This memo sets out a search for the biaxial strain in the (001) plane giving IrO2 (rutile) a mean nearest-neighbour distance of 2.009 Å within 0.001 Å, using SevenNet-l3i5 calculations in SevenNet. Runs are limited to 0, +0.8, +1.6 and +2.4 %, and no intermediate settings are available.

A first calculation at 0 % yields 1.982 Å. The value so far is too low. Since stretching a crystal usually moves its atoms apart, the next setting is +0.8 %, on the side this indicates. It gives 1.991 Å. The last two runs, joined by a straight line, point to about +2.40 %. The run at +2.4 %, the nearest available, gives 2.009 Å. That is close enough to the target, and the search stops at this point.

For reference, all runs are tabulated below in chronological order.

| strain (%) | mean nearest-neighbour distance (Å) |
|---|---|
| 0 | 1.982 |
| 0.8 | 1.991 |
| 2.4 | 2.009 |